To find the biaxial strain in the (001) plane at which SiSn3C4 (P-43m) attains a volume per atom of 15.10 Å³, within 0.04 Å³, we performed a series of PBE calculations with the unnamed code. Since runs are possible only at -2.4, -1.2, 0, +1.2 and +2.4 %, the answer is restricted to these values.

Starting at 0 %, we obtain 14.72 Å³. It is known that stretching a crystal usually gives it more volume. As the current result was too low, this pointed to +2.4 % as the next setting, and the run there gave 15.11 Å³. This is close enough to the target of 15.10 Å³ to fall within the tolerance, which ended the search.